Locating a specified transverse speed of sound among crystals of space group P-3m1

Candidates: 15 crystals of space group P-3m1. The transverse speed of sound of each is calculated in turn with MACE-MPA-0 in MACE 0.3.16 until one reaches 3.2 km/s within 0.1 km/s. For each candidate, volume per atom is already available from earlier calculations:

```
candidate   volume per atom (Å³)
LuScGa2O6                   11.7
MnFe3Co2                    11.5
ScAl2GaO6                   10.3
Sc2O3                       11.3
SrCaO2                      15.9
TaNb2C3                     11.4
VCo2Si6                     13.7
ScCrAu2O4                   13.4
CoCu5                       11.8
BaSr2Sn3O9                  14.1
Zr3HfCr2N6                  11.4
ThHf3Pd12                   16.8
Sn3Se2S                     26.8
Ag3I2Br                     27.8
ReW2O9                      14.1
```

For crystals of space group P-3m1, earlier results show that those with a larger volume per atom mostly have a lower transverse speed of sound. The next candidate is chosen on this basis.

1. The search starts with ScCrAu2O4, which gives 2.3 km/s.
2. To raise the value, a crystal with a smaller volume per atom is taken: ScAl2GaO6, at 10.3 Å³. Its result is 4.8 km/s.
3. From a straight line through the two latest results, the target corresponds to a volume per atom of about 12.3 Å³. The next candidate is CoCu5, at 11.8 Å³, with a result of 2.4 km/s.
4. Joining the last two results by a straight line gives a volume per atom of roughly 11.3 Å³ for the target. The closest candidate left is Sc2O3, with 11.3 Å³. It gives 3.3 km/s.

This is the crystal sought, and the search ends.